Among 13 crystals of three elements, a crystal with a volume per atom of 25.75 Å³, to within 1.00 Å³, was sought. Candidates were calculated one after another with optB86b-vdW, using VASP 6.6.1.

For all candidates, the mean atomic mass was available beforehand. The values are listed below.

| candidate | structure | mean atomic mass (u) |
|---|---|---|
| Y3Mg2In | P-3m1 | 71.7 |
| AlRu2Si | P4/mmm | 64.3 |
| BaPd2As2 | I4/mmm | 100.0 |
| In2Ni3Sn | P-6m2 | 87.4 |
| Si3GeO8 | P2/m | 23.7 |
| SnPbAs2 | R3m | 118.9 |
| Zr3TiS8 | R-3m | 48.2 |
| Ti5C2N3 | P-6m2 | 30.5 |
| TiSnBr6 | Fm-3m | 80.8 |
| TiTaC2 | P4/mmm | 63.2 |
| Ni4SiGe | R-3m | 55.9 |
| TaMoC2 | P4/mmm | 75.2 |
| NbVN2 | P-6m2 | 43.0 |

Among crystals of three elements, a higher mean atomic mass had been found mostly to go with a larger volume per atom in earlier results. The search made use of this trend.

The search began with Ti5C2N3, which gave a volume per atom of 10.10 Å³.

To raise the result, a candidate with a higher mean atomic mass was selected, namely Y3Mg2In (71.7 u). It gave 26.29 Å³.

This result identified the crystal that had been sought, after two runs.